The task: find among 13 crystals that contain silver one whose elastic constant C33 is 103.80 GPa, within 5.00 GPa. I worked through the candidates one at a time with PET-OMat-S in UPET. I started from earlier calculations, which provide the formation energy of every candidate, as listed below.

| candidate | formation energy (eV/atom) |
|---|---|
| NaAl2AgTe4 (I-4) | -0.514 |
| LiAg2PS4 (I-42m) | -0.439 |
| AlGaAg (R-3m) | 0.012 |
| Ni2AgRh (P3m1) | 0.197 |
| Ca2GaAgSe4 (I-42m) | -1.082 |
| MgAg2SiSe4 (I-42m) | -0.506 |
| FeAgP (P-62m) | 0.338 |
| Cu2AgN (P4/mmm) | 0.341 |
| Ti3Ag5 (P4/mmm) | 0.068 |
| CuAgSb2 (P-3m1) | 0.056 |
| Ag2AuPdSn2 (P4/nmm) | -0.183 |
| Ag3AsSe4 (I-42m) | -0.077 |
| Rb3Ag3As2 (R-3m) | -0.340 |

Earlier results for crystals that contain silver show that those with a higher formation energy mostly have a higher elastic constant C33, and I used this to guide my choice.

1. The search opens with NaAl2AgTe4, whose elastic constant C33 turns out to be 35.07 GPa.
2. Since the value is too low, I chose Ag3AsSe4, with a formation energy of -0.077 eV/atom, which is higher. The result is 53.07 GPa.
3. Falling short of the target, I turned to a crystal with a higher formation energy, Ni2AgRh at 0.197 eV/atom. It gives 266.63 GPa.
4. By a straight line through the last two points, the target should lie at a formation energy near -0.012 eV/atom. I chose AlGaAg (0.012 eV/atom) and got 80.18 GPa.
5. Fitting a straight line to the last two results suggests a formation energy of about 0.035 eV/atom. The nearest remaining candidate, CuAgSb2 with 0.056 eV/atom, gives 98.86 GPa.

That meets the target of 103.80 GPa, so this crystal is the one.